Which of the crystals that contain aluminium reaches the wanted minimum direct gap

Among 13 crystals that contain aluminium, one with a minimum direct gap of 6.308 eV (tolerance 0.200 eV) is wanted. Candidates are calculated singly with PBE0@PBE in GPAW 26.7.0. All calculations start from structures relaxed with PBE.

The mean atomic mass is available for each candidate beforehand:

```
candidate           mean atomic mass (u)
AlGa5N6 (R3)                        38.3
Li2AlAgN2 (Pmn2_1)                  29.5
AlGaO3 (R-3)                        28.9
MgHfAl2O6 (R32)                     35.3
Al2Ga2InAs5 (Cm)                    68.3
AlIn2N3 (I-4m2)                     49.8
Al4SbAsP2 (Pmm2)                    45.8
Cs2Al2SO3 (R-3m)                    50.0
Al5GaInAs7 (Cm)                     60.3
AlGa2P3 (Imm2)                      43.2
Al2GaInP4 (Pm)                      45.3
AlGaInP3 (P3m1)                     50.7
Al3GaAs3P (Cm)                      50.8
```

Previous results for crystals that contain aluminium show mean atomic mass and minimum direct gap moving in opposite directions in most cases, with a higher mean atomic mass usually paired with a smaller minimum direct gap. This guides the selection. Starting with Al2GaInP4, we obtain a minimum direct gap of 2.769 eV. Since the value is too low, we choose AlGaO3, whose mean atomic mass is lower at 28.9 u. The result is 6.331 eV. This crystal meets the target of 6.308 eV within tolerance, so the search stops.